### Finding the strain along [0001] under uniaxial stress that gives YGe2SbTe5 (P3m1) its wanted minimum direct gap

The task: find the strain along [0001] under uniaxial stress that gives YGe2SbTe5 (P3m1) a minimum direct gap of 0.567 eV, within 0.005 eV. We use r2SCAN in GPAW. A relaxation with rev-vdW-DF2 precedes these calculations and supplies the structures. Only the settings 0, +0.8, +1.6 and +2.4 % are available for a run, and the search stays within them.

The first run, at 0 %, gives 0.504 eV. The search starts at the end of the available range, but the value there is too low. As a result, every remaining candidate lies on one side, and +0.8 % comes next. It yields 0.533 eV. Drawing a straight line through the last two results, we expect the target at about +1.74 %. The closest setting we can use is +1.6 %, which yields 0.564 eV. This meets the target of 0.567 eV within the tolerance, after three runs in total.